Problem: find the biaxial strain in the (0001) plane for which the minimum direct gap of Mg2SiGeO6 (R3) equals 7.88 eV within a tolerance of 0.03 eV. Calculations use GLLB-SC in GPAW. Before the calculations, each structure was relaxed using LDA. Consider only 0, +0.5, +1 and +1.5 %, since runs at any other setting are not possible here.

We begin at 0 % and obtain 8.06 eV.
At the outermost setting the value is too high. The remaining candidates all lie on one side, and the next is +0.5 %. This run gives 7.89 eV.
The tolerance is satisfied, and the search is complete.